## The volume per atom we want: a search through crystals of space group P3m1

The question is which of 11 crystals of space group P3m1 has a volume per atom of 27.21 Å³, within 0.60 Å³. I calculate the volume per atom with PBE+U in VASP 6.6.1, one candidate at a time. I start from the known mean atomic mass of the candidates, listed here.

| candidate | mean atomic mass (u) |
|---|---|
| Na3Gd3WSi4 | 76.08 |
| Zn5CdTe3Se3 | 88.25 |
| Ba2CoRuO6 | 53.07 |
| Zn7Co2NiO10 | 39.71 |
| LaCr3CuO8 | 37.42 |
| MgZn2O3 | 33.84 |
| Zn5HgTe3Se3 | 95.60 |
| MgMn4O5 | 32.41 |
| MgZnO2 | 30.42 |
| YZnCr3O8 | 33.71 |
| MgZn8CoO10 | 38.31 |

The choice follows a trend from earlier results for crystals of space group P3m1: a higher mean atomic mass mostly comes with a larger volume per atom.

LaCr3CuO8 goes first, at 12.57 Å³. The value is too low. Next is Zn5HgTe3Se3, with a higher mean atomic mass of 95.60 u, and it gives 27.08 Å³. The search ends with Zn5HgTe3Se3 at 27.08 Å³, after two runs.